## Adjusting the density of GaInAs2 (P-4m2) by share of As replaced by P

At which share of As replaced by P does GaInAs2 (P-4m2) have a density of 4.3 g/cm³, within 0.1 g/cm³? Calculations with PET-OMat-S in UPET 0.3.1 provide the answer. We cannot choose the setting freely, because runs are possible only at 0, 25, 50, 75 and 100 %.

Our first run is at 50 %. It gives 4.8 g/cm³.

That is too high, and a single run does not show which way to move, so a second run follows at 100 %. It gives 4.3 g/cm³.

The result therefore meets the target of 4.3 g/cm³ within the tolerance, and we end the search.